The target is a density of states near the Fermi level of 0.138 states/eV per atom, within 0.010 states/eV per atom. The candidates are 9 crystals of space group Imm2. One candidate at a time is calculated with r2SCAN+rVV10 in VASP. The structures used here come from an earlier relaxation with rev-vdW-DF2. Already known for all candidates is the mean atomic mass. It appears in the table.

| candidate | mean atomic mass (u) |
|---|---|
| Ge3C2 | 48 |
| SnC | 65 |
| Si3C2 | 22 |
| TaSi2C3 | 46 |
| TiSi2C3 | 23 |
| Si2SnC3 | 35 |
| AlPt3Pb2I2 | 160 |
| AlIr3Pb2I2 | 159 |
| GeSn2C2 | 67 |

Among crystals of space group Imm2, a higher mean atomic mass mostly goes with a higher density of states near the Fermi level. This rule comes from earlier results. It is used to pick the next candidate.

The calculation for AlIr3Pb2I2 comes first. Its density of states near the Fermi level is 0.464 states/eV per atom. The target is lower. Hence Si3C2 is tried, whose mean atomic mass is lower at 22 u. Its value is 0.129 states/eV per atom. The crystal matches the target within the tolerance. No further candidates are needed.